**A crystal with a chosen elastic constant C33 among crystals of the NiAs type**

The task in this entry is to find, among 9 crystals of the NiAs type, one whose elastic constant C33 is 522 GPa within 10 GPa. Each candidate is calculated separately with PET-MAD-S 1.6 in UPET 0.3.1.

From earlier calculations, the candidates have the volumes per atom shown here.

| candidate | volume per atom (Å³) |
|---|---|
| ZnCu | 12.5 |
| TaN | 10.6 |
| AlCu | 13.3 |
| NbAs | 17.5 |
| NbS | 15.7 |
| AlAs | 18.2 |
| CuSn | 18.8 |
| AlP | 16.0 |
| MoN | 10.0 |

In earlier results for crystals of the NiAs type, crystals with a larger volume per atom mostly had a lower elastic constant C33. I rely on this when picking the next candidate.

The first candidate is ZnCu, and its elastic constant C33 comes out as 232 GPa. To bring the value up I take MoN, whose volume per atom of 10.0 Å³ is smaller. It yields 520 GPa. This is the crystal I was looking for.